At which strain along [110] under uniaxial stress does the minimum direct gap of PbTiO3 (I4/m) come to 2.400 eV, give or take 0.004 eV? We answer this with optB88-vdW runs in CP2K. The available settings are limited to -1, 0, +1 and +2 %, and the answer must be sought among these.

At 0 % the first run comes out at 2.373 eV.

That is too low, and one run doesn't show which way to go, so we tried +1 % next. It gives 2.401 eV.

That matches 2.400 eV within the tolerance. Search finished.

For the record, interpolation between runs puts exactly 2.400 eV at about +0.96 %.